# Matching a wanted density within crystals that contain zirconium

This search looks among 13 crystals that contain zirconium for one whose density is 5.43 g/cm³ within 0.10 g/cm³, calculating candidates one by one with PBE in VASP.

For each candidate, the mean atomic mass is already available, as shown in the following table.

| candidate | structure | mean atomic mass (u) |
|---|---|---|
| ZrHCl4 | F-43m | 39 |
| Zr3Al2Si2 | P1 | 55 |
| Zr2BeS4 | F-43m | 46 |
| ZrNb2N4 | P-1 | 48 |
| Zr3Al | Im-3m | 75 |
| ZrN | rock salt | 53 |
| ZrB2 | P4/mmm | 38 |
| Zr2Mo | antifluorite | 93 |
| Zr7Ge | Im-3m | 89 |
| Mg3ZrN2 | C2/m | 32 |
| La2ZrO3 | P6/mmm | 70 |
| Zr2B3 | R-3c | 43 |
| ZrC | WC type | 52 |

Since earlier results for crystals that contain zirconium show a higher mean atomic mass mostly accompanying a higher density, the search among them relied on this tendency.

The search starts with Zr3Al2Si2, for which the density is 4.36 g/cm³.

The result is below the target, so La2ZrO3, with a higher mean atomic mass of 70 u, is calculated next and gives 4.04 g/cm³.

Against the rule of thumb, the step to La2ZrO3 moved the result away from the target. The mean atomic mass is therefore not all that matters, and we carry on. Since the result lies below the target, we turn to a crystal with a higher mean atomic mass, namely Zr7Ge (89 u), which yields 6.76 g/cm³.

A straight line through the last two results puts the target at a mean atomic mass of about 80 u. Of the remaining candidates, Zr3Al comes closest (75 u), and it gives 5.41 g/cm³.

This is the crystal that was sought, and the search ends here.